At what share of Si replaced by Ge does the transverse speed of sound of Si (diamond) reach 3.12 km/s within 0.08 km/s? Runs with PET-OMat-S in UPET 0.3.1 settle this. Calculations are available only at 0, 25, 50, 87.5 and 100 %, so the answer must be chosen from these settings.

A first calculation at 100 % yields 2.88 km/s.

The opening run, at the outermost setting, returned a value that is too low. The remaining candidates all lie on one side of it, so 50 % follows, with a result of 3.74 km/s.

A linear estimate places the target at about 86 %. At 87.5 %, the nearest available setting, the result is 3.08 km/s.

With this result inside the tolerance, the search stops.